Finding the share of Ga replaced by Al that gives NbGa3 (I4/mmm) the wanted lattice parameter c

The task is to find the share of Ga replaced by Al at which the lattice parameter c of NbGa3 (I4/mmm) reaches 8.74 Å, within 0.01 Å. We answer this with PBE calculations in GPAW. Runs can only be done at the following settings: 0, 16.7, 66.7, 83.3 and 100 %.

Starting at 66.7 %, we obtain 8.66 Å. Since the value is too low and one run gives no direction, we try 100 % next, which gives 8.63 Å. Wrong direction. The next setting, 16.7 %, lies on the other side and gives 8.74 Å. The result lies within the tolerance, which completes the search.